Search among crystals with the wurtzite structure for a specified elastic constant C13

The aim is to identify, among 11 crystals with the wurtzite structure, one whose elastic constant C13 equals 27 GPa within 3 GPa. Each candidate is calculated separately in the unnamed plane-wave code using PBEsol. Previous calculations give the following values of the formation energy for the candidates.

| candidate | formation energy (eV/atom) |
|---|---|
| CdS | -0.6459 |
| GePb | 0.3127 |
| AlAs | -0.4342 |
| GeSn | 0.0434 |
| InAs | -0.1877 |
| CuO | -0.4417 |
| CdSe | -0.5681 |
| SiGe | 0.0279 |
| ZnO | -1.4681 |
| GaN | -0.5875 |
| InN | 0.0017 |

Previous results for crystals with the wurtzite structure suggest that the elastic constant C13 is mostly lower when the formation energy is higher, and the candidates are chosen accordingly.

The initial calculation, for CdSe, returns 38 GPa.

Too high, so CuO is tried next, with a higher formation energy of -0.4417 eV/atom. Its result is 144 GPa.

The calculation for CuO does not follow the rule of thumb, as the result moves away from the target. Other factors besides the formation energy therefore play a part, and further candidates are examined. With the value too high, GePb is chosen next for its higher formation energy of 0.3127 eV/atom. The calculation returns 26 GPa.

This is close enough to the target of 27 GPa, and the search concludes with this crystal after three runs.